## Looking through germanium-doped crystals for the right substitution energy

The task is to find which of 12 germanium-doped crystals has a substitution energy of -0.51 eV, within 0.07 eV. We shall calculate the substitution energy with PBEsol in the unnamed code, taking one candidate after another. Earlier calculations provide the following values of the change in volume per atom for the candidates.

```
candidate    crystal structure                      defect  change in volume (%)
YSi2                  I4_1/amd  Ge-doped, cell of 30 atoms                  0.68
Nb2GaC                P6_3/mmc  Ge-doped, cell of 32 atoms                 -0.11
Ga2In5As5P2                R3m  Ge-doped, cell of 42 atoms                  0.59
AlP                  NiAs type  Ge-doped, cell of 72 atoms                  0.27
CaO                  rock salt  Ge-doped, cell of 54 atoms                  3.43
NiSi                      Pnma  Ge-doped, cell of 32 atoms                  0.72
RuO2                  P4_2/mnm  Ge-doped, cell of 24 atoms                 -0.74
In3As2P                   Pmm2  Ge-doped, cell of 24 atoms                  0.73
Cu3Sn                 P6_3/mmc  Ge-doped, cell of 24 atoms                 -1.82
TiAl                    P4/mmm  Ge-doped, cell of 32 atoms                 -0.43
Cr3Si                    Pm-3n  Ge-doped, cell of 32 atoms                  0.54
GaAgTe2                  I-42d  Ge-doped, cell of 32 atoms                  0.92
```

A helpful pattern from earlier results on germanium-doped crystals is that a larger change in volume per atom usually comes with a higher substitution energy. We follow it when choosing.

The first candidate is Ge-doped YSi2. Its substitution energy comes out as 0.13 eV. That is too high, so we pick a crystal with a smaller change in volume per atom: Ge-doped Cr3Si, whose change in volume per atom is 0.54 %. It gives 0.91 eV. Against the rule of thumb, Ge-doped Cr3Si takes us further from the target. This shows that change in volume per atom is not the only thing that matters, but we continue. Since the value is too high, we look for a smaller change in volume per atom. Ge-doped Nb2GaC has -0.11 %, and its result is -0.03 eV. A linear estimate from the last two results suggests a change in volume per atom of about -0.44 %. Among those left, Ge-doped TiAl is nearest at -0.43 %. Its result is -0.48 eV. That is close enough to the target of -0.51 eV, so the search ends with this crystal.